Calculations with PBEsol in VASP are used to search 10 films with (10-10) faces for one with a surface energy of 3.3 J/m², within 0.1 J/m². Only one candidate is calculated at a time. The mean nearest-neighbour distance of each candidate is known from earlier calculations and is listed in the table below.

```
candidate          crystal structure    film  mean nearest-neighbour distance (Å)
ZrRuP(10-10)                   P-62m  22.2 Å                                 2.51
In(10-10)                        hcp   8.7 Å                                 3.24
Al(10-10)                        hcp   9.8 Å                                 2.81
TiTaC2(10-10)                   R-3m   3.6 Å                                 2.05
PtRh(10-10)                     R-3m   3.9 Å                                 2.62
Sr5Mg(10-10)                     R32   8.1 Å                                 3.61
MgAl2AgAu2(10-10)              P-3m1  11.6 Å                                 2.63
VCrSe2(10-10)                  P-3m1   6.3 Å                                 2.45
PdIr5(10-10)                   P-3m1   7.0 Å                                 2.62
CsC8(10-10)                   P6/mmm   8.6 Å                                 1.61
```

For films with (10-10) faces, earlier results indicate that the surface energy is mostly lower where the mean nearest-neighbour distance is larger. This trend is used in choosing the next candidate.

The first candidate chosen is Sr5Mg(10-10). Its surface energy is calculated as 0.4 J/m². Since the result falls short of the target, the next candidate should have a smaller mean nearest-neighbour distance. TiTaC2(10-10) is chosen (2.05 Å), and 3.3 J/m² is obtained. Since the target of 3.3 J/m² is met within the tolerance, this crystal is taken as the answer.